At what share of B replaced by Al does BN (single layer) reach a band gap of 4.58 eV, to within 0.08 eV? To find out, we run LDA calculations in VASP at several settings. Only the following settings are available for runs: 0, 25, 50, 75 and 100 %.

The first run, at 25 %, gives 4.15 eV. That is too low, and one run does not tell us which way to go, so we try 75 % next. It gives 3.03 eV. Going by a straight line through the two latest results, the target should be at roughly 6 %. So we take 0 %, the nearest available, and obtain 4.60 eV. This is within the tolerance of the target, so the search stops here.